**Determination of the shear strain between [11-20] and [0001] that yields a prescribed band gap in Si3Ge2 (R3m)**

The shear strain between [11-20] and [0001] at which the band gap of Si3Ge2 (R3m) reaches 0.35 eV, within 0.02 eV, is sought here by calculations with PBE in Quantum ESPRESSO 7.5. The settings considered here are restricted to 0, +1.2, +2.4 and +3.6 %.

At +2.4 %, a value of 0.40 eV is obtained. This value is too high, and a single run does not show in which direction to proceed, so a second run is made at +1.2 %. It gives 0.50 eV. Since the value departed from the target, the direction is reversed and +3.6 % is examined, giving 0.31 eV. Between the neighbouring settings +2.4 % and +3.6 %, the computed values pass the target of 0.35 eV, but neither is within the tolerance. The smallest deviation is found for +3.6 %, at 0.31 eV. Interpolating linearly between the two gives an estimate of about +3.1 % for the target.

All runs described above are listed in the table below in the order in which they were performed.

```
strain (%)	band gap (eV)
2.4	0.40
1.2	0.50
3.6	0.31
```